Here the task is to pick, out of 13 films with (010) faces, one whose ionisation energy is 5.020 eV, within 0.070 eV. Each candidate is run separately with PBEsol in VASP. Here is the band gap for each candidate, taken from earlier calculations:

```
candidate          crystal structure             film  band gap (eV)
Ga3InN4(010)                      Cm            8.2 Å           1.14
SnPb2TeSe2(010)                 Immm           13.1 Å           0.30
GaIn2As2P(010)                    Cm            8.3 Å           1.13
AlGaIn3As5(010)                   Cm            6.3 Å           0.33
TiO2(010)                       Pbca           13.8 Å           2.30
AlGa2N3(010)                    Imm2           14.2 Å           2.11
LiBeBO3(010)                     P-1           11.9 Å           4.61
Ge3Sn2Te3Se2(010)                 Cm            4.2 Å           0.49
AlGa2As2P(010)                  Imm2            4.0 Å           1.60
LiC(010)                        Immm           21.7 Å           2.55
SiGe(010)                       Imm2  5.9 Å, H-capped           1.32
GaInAs2(010)                      Cm           10.4 Å           0.74
Li2Ga2Se3S(010)                   Cm            5.9 Å           1.53
```

To pick the next candidate, it helps that earlier results for films with (010) faces show the ionisation energy mostly rising with the band gap: a larger band gap tends to mean a higher ionisation energy.

1. A first run on Li2Ga2Se3S(010) yields 5.801 eV.
2. Since the result is above the target, I picked Ge3Sn2Te3Se2(010), with a smaller band gap of 0.49 eV, and got 4.420 eV.
3. The last two results, joined by a straight line, reach the target at a band gap of about 0.94 eV. So next is GaIn2As2P(010), with 1.13 eV, giving 5.051 eV.

With that, the search is over, since this crystal meets the target within tolerance.